The thickness of a film with (001) faces is sought at which the ionisation energy of ZnS (P4_2/mnm) comes to 6.71 eV, within 0.02 eV. The ionisation energy is calculated with r2SCAN in VASP 6.6.1. Runs can be made only at 3.8, 7.6, 11.4 and 15.2 Å.

At 7.6 Å, the first run gives 6.42 eV.

Below the target, with no direction known from a single run. Run 2, at 3.8 Å: 6.72 eV. The target is 6.71 eV, and this result is within the tolerance. Total: two runs.